Our question is simple to state: what biaxial strain in the (001) plane brings the density of SrHfO3 (I4/mcm) to 7.29 g/cm³, to within 0.03 g/cm³? Calculations with PBE in CP2K will tell us. Runs are available at 0, +1.5, +3 and +4.5 % and at no other settings.

We start at 0 % and get 7.56 g/cm³. The result is too high, and stretching a crystal usually lowers its density. Following that, we choose +3 % for the next run and obtain 7.23 g/cm³. The target lies between the results at 0 % and +3 %, so we try +1.5 %, which lies between them. It gives 7.40 g/cm³. The search ends without a match. The settings +1.5 % and +3 % sit next to each other, and the target of 7.29 g/cm³ falls between their results, yet both miss the tolerance. Of the two, +3 % comes closest with 7.23 g/cm³. If we draw a straight line between the two results, it meets the target at roughly +2.5 %.